The task is to find the pressure at which the density of In (I4/mmm) reaches 7.0 g/cm³, within 0.1 g/cm³. We answer it with PBE calculations in Quantum ESPRESSO. Calculations are available only at 0, 2, 4 and 8 GPa, so the answer has to be chosen from among these settings.

We begin at 2 GPa and obtain 7.3 g/cm³. As the value we have is too high, we use the fact that pressure raises the density to decide where to go next. This points to 0 GPa, for which the calculation gives 6.9 g/cm³. With this result inside the tolerance, the search is finished. An interpolation between the runs puts exactly 7.0 g/cm³ at roughly 0.50 GPa.